At which biaxial strain in the (001) plane does the mean nearest-neighbour distance of Ac2ZnSn (Heusler) equal 3.428 Å, within 0.001 Å? PBEsol calculations in the unnamed code are used to answer this. Runs are available at -1, -0.5, 0, +0.5 and +1 % and at no intermediate or further settings.

The run at 0 % is the first and gives 3.420 Å. Because stretching a crystal usually moves its atoms apart, a value that is too low indicates which side to search. The next setting was +0.5 %, and the result was 3.424 Å.

A straight line through the last two runs reaches the target at about +1.00 %. The nearest available setting is +1 %, which gives 3.428 Å. This is sufficiently close to the target of 3.428 Å, so the search ends after three runs.